A screen of crystals of space group Cm for a desired minimum direct gap

The aim is to identify, among 8 crystals of space group Cm, one with a minimum direct gap of 3.11 eV within 0.10 eV, and to this end the candidates are calculated one at a time with r2SCAN in VASP.

For each of the candidates, the mean nearest-neighbour distance is known from previous calculations, as summarised in the table that follows.

| candidate | mean nearest-neighbour distance (Å) |
|---|---|
| Y3Sc3AlN7 | 2.21 |
| Al2GaInSb2P2 | 2.51 |
| Rb3TaNb2O9 | 2.10 |
| LaLu5Al2O12 | 1.98 |
| Ge5Te4S | 2.70 |
| Y3Sc2GaN6 | 2.23 |
| Ba4Y2ScInSe10 | 2.83 |
| InBiO3 | 2.09 |

Earlier results for crystals of space group Cm show that those with a larger mean nearest-neighbour distance mostly have a smaller minimum direct gap, and this trend guides the choice of candidates.

The first crystal calculated is LaLu5Al2O12, which gives 4.73 eV.

Since this is too high, a crystal with a larger mean nearest-neighbour distance is taken next: Y3Sc3AlN7, with a mean nearest-neighbour distance of 2.21 Å, which gives 1.32 eV.

Drawing a straight line through the two most recent results places the target near a mean nearest-neighbour distance of 2.09 Å, so InBiO3, the closest of those left at 2.09 Å, is calculated next and yields 3.47 eV.

A straight line through the last two results puts the target at a mean nearest-neighbour distance of about 2.11 Å. Among the remaining candidates, Rb3TaNb2O9 comes nearest, with 2.10 Å, and it gives 2.98 eV.

After four runs, the search ends without a match. Taken together with the rule that guided the selection, the results so far place the wanted crystal at a mean nearest-neighbour distance between 2.09 Å and 2.10 Å, yet none of the candidates still untried falls within that interval. The closest result obtained was that of Rb3TaNb2O9, at 2.98 eV.